Which of 10 crystals of space group Cm has a band gap of 0.40 eV, within 0.10 eV? We calculate the band gap of one candidate at a time with SCAN in VASP. The atomic positions and cell shapes are relaxed beforehand with PBEsol.

The search can draw on the mean atomic mass, known for all candidates and listed below.

```
candidate,mean atomic mass (u)
NaLiMn3Te4,78.3
VW2Si3Ge3,80.1
Ta2NbAsO10,49.3
ReMoAs2P2,82.3
Ta2NbPO10,46.1
TiCrCN,31.5
Al2In4As5P,76.6
Ta2NbSbO10,52.6
ZnCd4SeS4,72.2
Ta3Nb2C5,78.9
```

Among crystals of space group Cm, a higher mean atomic mass mostly goes with a smaller band gap, according to earlier results. The search uses this to pick its next candidate.

1. The first candidate is Ta2NbAsO10, and its band gap comes out at 2.70 eV.
2. To bring the value down, we try ReMoAs2P2, with a mean atomic mass of 82.3 u, which is higher. It returns 0.00 eV.
3. The last two results, joined by a straight line, suggest a mean atomic mass of about 77.4 u. Among those left, Al2In4As5P (76.6 u) fits best. Its result is 0.78 eV.
4. A linear estimate from the last two results points to a mean atomic mass near 79.4 u. The closest candidate left is Ta3Nb2C5, at 78.9 u, which yields 0.00 eV.
5. Since the value lies below the target, we choose NaLiMn3Te4 for its lower mean atomic mass, 78.3 u. Its result is 0.36 eV.

With that, the search finds its crystal and ends.